**Solving for biaxial strain in the (0001) plane at a prescribed band gap of Al2GaAs3 (P3m1)**

We seek the biaxial strain in the (0001) plane that brings the band gap of Al2GaAs3 (P3m1) to 1.394 eV, within 0.020 eV, using r2SCAN calculations in GPAW. Only the settings 0, +0.5, +1 and +1.5 % are available for calculation.

The first run is at 0 % and gives 1.609 eV.
Since the first run already sat at an end of the range and came out too high, every remaining candidate lies on one side of it. Next: +1 %. Result: 1.396 eV.
This is close enough to the target, and the search ends here after two runs.